Here, G0W0@PBE calculations in VASP locate the pressure that gives CO2 (P6_222) a band gap of 9.550 eV to within 0.010 eV. Before these calculations, a relaxation with r2SCAN fixed the crystal structures. Runs are possible at 0, 3, 6, 9 and 12 GPa only.

A first run at 0 GPa returns 9.329 eV.
The opening run takes the outermost setting and falls short of the target. No setting lies further out, so the next candidate is 6 GPa. It gives 9.480 eV.
A straight line through the last two runs reaches the target at about 8.8 GPa. The nearest available setting is 9 GPa, and it gives 9.520 eV.
A straight line through the two latest results meets the target near 11.3 GPa. The closest available setting is 12 GPa, which gives 9.555 eV.
This lies within the tolerance, so the search stops here.